Goal: among 11 crystals that contain scandium, find one with a density of states near the Fermi level of 0.33 states/eV per atom within 0.03 states/eV per atom. The density of states near the Fermi level is computed with r2SCAN in VASP for one candidate after another.

I collected the mean nearest-neighbour distance of the candidates from earlier calculations in the following table.

```
candidate     structure  mean nearest-neighbour distance (Å)
ScP           rock salt                               2.6618
ScInBiN3           I4mm                               2.2530
LaScGe           I4/mmm                               3.0228
ScC2             P6/mmm                               1.8940
ScSb           P6_3/mmc                               2.8918
ScInP2           P4/mmm                               2.6940
ScTaAlAs           Pmmn                               2.6290
ScCd2       cubic Laves                               3.0138
Sc2GaAg          P4/mmm                               2.9351
Cs2ScTlCl6       P4/mmm                               2.8271
LiScAuSn          F-43m                               2.8862
```

Among crystals that contain scandium, a larger mean nearest-neighbour distance has mostly gone with a higher density of states near the Fermi level in earlier results, so I chose the next candidate on that basis.

I began with LaScGe. Its density of states near the Fermi level comes out as 1.20 states/eV per atom.

The value lies above the target, which points to a smaller mean nearest-neighbour distance. The next candidate is ScC2, with 1.8940 Å, and it yields 0.33 states/eV per atom.

The result meets the target value 0.33 states/eV per atom, so this is the crystal I was looking for.